# Finding the pressure at which Si3Ge (R3m) reaches a given density

The density of Si3Ge (R3m) should reach 3.171 g/cm³, within 0.007 g/cm³. The pressure needed for this is found from Tersoff calculations in LAMMPS. Calculations are available only at the following settings: 0, 1, 2, 3 and 4 GPa.

At 0 GPa, the first run yields 3.155 g/cm³. The result is too low, and because pressure raises the density, the next setting is 2 GPa. It yields 3.222 g/cm³. With the target between the values at 0 GPa and 2 GPa, the search moves to 1 GPa, which gives 3.189 g/cm³. The search ends without a setting that meets the target. The settings 0 GPa and 1 GPa are adjacent, and their results enclose 3.171 g/cm³, yet both lie outside the tolerance. Of the two, 0 GPa comes closest with 3.155 g/cm³. Interpolating linearly gives about 0.5 GPa.